# Finding the right pressure for the lattice parameter a of Lu4PdGe8 (Pmm2)

To find the pressure at which Lu4PdGe8 (Pmm2) has a lattice parameter a of 3.942 Å (within 0.005 Å), I did a series of PBE runs with SIESTA 5.4.2. The set-up only allows runs at 0, 2.5, 5 and 10 GPa, so I can't check any intermediate values.

To begin with I did a run at 10 GPa and got 3.840 Å. Because pressure usually shortens the lattice parameters, a value that is too low tells you which side of the range to search. I therefore went to 2.5 GPa and got 3.919 Å.

Drawing a straight line through the last two results gives about 0.3 GPa for the target. The closest setting I could use was 0 GPa, and there the result was 3.945 Å. That falls within the tolerance, so no further runs were needed.